Searching crystals that contain tin for a target shear modulus

Among 14 crystals that contain tin, we seek one whose shear modulus is 17.18 GPa, within 1.00 GPa. Calculations with PET-MAD-S 1.6 in UPET check the candidates one at a time.

Past calculations have worked out the formation energy for each of these crystals. The table below collects them.

\begin{tabular}{lrr}
\hline
candidate & structure & formation energy (eV/atom) \\
\hline
GaAg6Sn & Pmm2 & 0.02 \\
Si2GeSn & P31m & 0.09 \\
Si2Ge2SnC & P3m1 & 0.24 \\
LiInPtSn & F-43m & -0.49 \\
Ag2HgSnTe2S2 & Fmm2 & -0.23 \\
Sn6Te3Se2S & C2/m & -0.34 \\
KSn3P3 & Pnma & -0.27 \\
CsSnI2Br & Pmmm & -1.26 \\
Au5Sn & R32 & 0.00 \\
AuSn & R-3m & -0.05 \\
Si4GeSn3 & Pm & 0.13 \\
Si6Ge9Sn & P3m1 & 0.04 \\
CaSn3Te4 & Pm-3m & -0.69 \\
Si12Ge3Sn & R3m & 0.05 \\
\hline
\end{tabular}

A rule of thumb guides the next pick. In earlier results for crystals that contain tin, those with a higher formation energy mostly have a higher shear modulus.

1. The search begins with Si2GeSn. The calculation gives 39.93 GPa.
2. To bring the value down, we need a lower formation energy. LiInPtSn has -0.49 eV/atom and gives 16.92 GPa.

So the search has found its crystal. It took two runs.